Goal: the share of Se replaced by Te at which InAgSe2 (R-3m) has a density of 7.55 g/cm³, within 0.02 g/cm³. Calculations with PET-OMAD-S in UPET. Only 0, 16.7, 50, 83.3 and 100 % are available as settings.

The first setting, 100 %, gives 7.60 g/cm³. Value too high at the extreme setting of the first run. That leaves settings on one side only. Next: 83.3 %, giving 7.55 g/cm³. That meets the target of 7.55 g/cm³ within tolerance after two runs. Search complete.